Crystals that contain cerium: identification of a crystal with a specified Fermi velocity

Which of 9 crystals that contain cerium has a Fermi velocity of 2.00 ×10⁵ m/s within 0.06 ×10⁵ m/s? To answer this, the Fermi velocity was calculated candidate by candidate using PBE in VASP. The candidates and their volumes per atom, as obtained in earlier calculations, are as follows.

```
candidate     structure  volume per atom (Å³)
CeCuBi     half-Heusler                  25.8
LiCeBi     half-Heusler                  26.5
CeZr               R-3m                  25.4
CeZr3        Cu3Au type                  24.4
Ce3Sn        Cu3Au type                  27.6
CeS           rock salt                  22.9
CeMg          CsCl type                  28.5
CePtBi     half-Heusler                  27.1
CeN           rock salt                  16.1
```

Within crystals that contain cerium, earlier results link a larger volume per atom to a lower Fermi velocity in most cases. The candidates were chosen on this basis.

For CeMg, the first candidate, the calculated Fermi velocity is 0.91 ×10⁵ m/s.

The value lies below the target. CeS, whose volume per atom is smaller at 22.9 Å³, was calculated next and gives 1.23 ×10⁵ m/s.

Since the value falls short of the target, CeN was taken next because of its smaller volume per atom of 16.1 Å³. The result is 2.02 ×10⁵ m/s.

This crystal is the one sought, and the search ends after three runs.